# Finding a target density among crystals of space group P6_3/mmc

We search 13 crystals of space group P6_3/mmc for a density of 14.642 g/cm³, within 0.400 g/cm³, running PET-OMat-S in UPET on a single candidate at each step.

We already know the mean atomic mass of each candidate. The values follow.

<table>
<tr><th>candidate</th><th>mean atomic mass (u)</th></tr>
<tr><td>CaH2</td><td>14</td></tr>
<tr><td>Fe2Si</td><td>47</td></tr>
<tr><td>Be2Fe</td><td>25</td></tr>
<tr><td>TiIn3C3</td><td>61</td></tr>
<tr><td>MgAg2</td><td>80</td></tr>
<tr><td>VBe2</td><td>23</td></tr>
<tr><td>MnCoSn</td><td>78</td></tr>
<tr><td>Rh5B4</td><td>62</td></tr>
<tr><td>TiCuN2</td><td>35</td></tr>
<tr><td>MgAu3</td><td>154</td></tr>
<tr><td>ZrIr3</td><td>167</td></tr>
<tr><td>GaSiN2</td><td>31</td></tr>
<tr><td>NiPtSi</td><td>94</td></tr>
</table>

Among crystals of space group P6_3/mmc, a higher mean atomic mass mostly goes with a higher density, according to earlier results. The search uses this to choose among the candidates.

First, we calculate MnCoSn and obtain 8.671 g/cm³. Since the value is too low, the next choice is MgAu3, with a higher mean atomic mass of 154 u. The calculation returns 14.378 g/cm³. This crystal is the one the search looks for, so the search ends here.